### Setting the volume per atom of NbWMo2S8 (P-6m2) by pressure

Task: find the pressure at which the volume per atom of NbWMo2S8 (P-6m2) reaches 17.602 Å³, within 0.020 Å³. Calculations use PBE+D3(BJ) in GPAW 26.7.0. Results can be obtained only for 0, 0.5, 1 and 1.5 GPa.

Start at 0.5 GPa. Result: 17.420 Å³. It is known that pressure lowers the volume per atom. The value is too low, so 0 GPa is the next setting. It gives 17.588 Å³. Result accepted: 0 GPa, with 17.588 Å³. Total: two runs.